Which of 9 crystals of space group I-4 has a volume per atom of 28.606 Å³, within 0.200 Å³? We calculate the volume per atom for one candidate at a time with MACE-MPA-0+D3(BJ) in MACE 0.3.16. For all candidates, the mean atomic mass is available beforehand, as listed below.

\begin{tabular}{lr}
\hline
candidate & mean atomic mass (u) \\
\hline
Ba2SiGeN4 & 54 \\
Ca2SiGeN4 & 30 \\
LiH2N & 6 \\
NaLaAu4O8 & 77 \\
Sr2SiGeN4 & 41 \\
ZrSiGePbO8 & 44 \\
Mg2SiGeN4 & 26 \\
Cd2SiGeN4 & 48 \\
CdCu2GeTe4 & 103 \\
\hline
\end{tabular}

For crystals of space group I-4, earlier results indicate that the mean atomic mass and the volume per atom mostly rise together. The search therefore picks candidates by their mean atomic mass.

1. A calculation on Ba2SiGeN4 opens the search and returns 14.976 Å³.
2. The result lies below the target. We move to a higher mean atomic mass and take CdCu2GeTe4 (103 u), which yields 28.473 Å³.

This meets the target of 28.606 Å³, and the search stops after two runs.